Using PBEsol in Quantum ESPRESSO, we look for the biaxial strain in the (001) plane that brings the longitudinal speed of sound of BeSe (zinc blende) to 6.016 km/s, within 0.007 km/s. We're limited here, because the only settings available for a run are -2.25, -1.5, -0.75 and 0 %.

Our opening run at −2.25 % yields 6.064 km/s. The first run lay at the limit of the available settings, and its value is too high. Of the settings left, −0.75 % is taken next. The result is 5.976 km/s. Following a straight line through the last two results lands us near −1.43 %. Running at the closest setting, −1.5 %, we get 6.019 km/s. That result is within the tolerance, and the search ends.

To keep track of everything, the table below collects every run described above, in the order it was made.

| strain (%) | longitudinal speed of sound (km/s) |
|---|---|
| −2.25 | 6.064 |
| −0.75 | 5.976 |
| −1.5 | 6.019 |